The goal here is to find, among 11 crystals of space group Cm that contain sulfur, one with a formation energy of -0.95 eV/atom, within 0.03 eV/atom. Candidates were calculated one after another with PBEsol in VASP. Below are the candidates with their mean atomic mass, a property known in advance.

| candidate | mean atomic mass (u) |
|---|---|
| MgPb4SeS4 | 106.0 |
| Sn3Pb3Te2SeS3 | 117.3 |
| Cd10TeSe8S | 95.8 |
| Mg3Hg3Se2S4 | 80.1 |
| La4Se3SO4 | 74.1 |
| Mg2Zn4Te3S3 | 65.8 |
| MgZnCd2S4 | 55.3 |
| Al3InS6 | 38.8 |
| Ag2HgSnSe2S2 | 94.6 |
| Ge3TeSeS | 76.1 |
| Sb2As2Te3S3 | 87.2 |

Within crystals of space group Cm that contain sulfur, the mean atomic mass and the formation energy have mostly risen together in earlier results: a higher mean atomic mass, a higher formation energy. That helps decide where to look.

The search begins with Ge3TeSeS, which gives -0.19 eV/atom.

Since the value is too high, the next candidate should have a lower mean atomic mass. That is MgZnCd2S4, at 55.3 u, and it yields -0.85 eV/atom.

Too high, so we looked for a lower mean atomic mass. The choice is Al3InS6, whose mean atomic mass is 38.8 u, and the result is -0.93 eV/atom.

That matches the target of -0.95 eV/atom, and the search ends with this crystal.